PBE calculations in CP2K are used to find the biaxial strain in the (001) plane at which ZrPt3Si2Ge2 (Pm) has a volume per atom of 17.546 Å³, to within 0.020 Å³. Calculations can be done at -2, -1, 0, +1 and +2 % only.

The first run, at 0 %, gives 17.415 Å³. The value so far is too low. Since stretching a crystal usually gives it more volume, the next setting is +2 %, which gives 17.648 Å³. The last two points put the target near +1.1 % on a straight line. Run at +1 %, the nearest available, gives 17.534 Å³. This meets the target within the tolerance, and no further runs are needed.

Runs, in the order made:

```
strain (%)	volume per atom (Å³)
0	17.415
2	17.648
1	17.534
```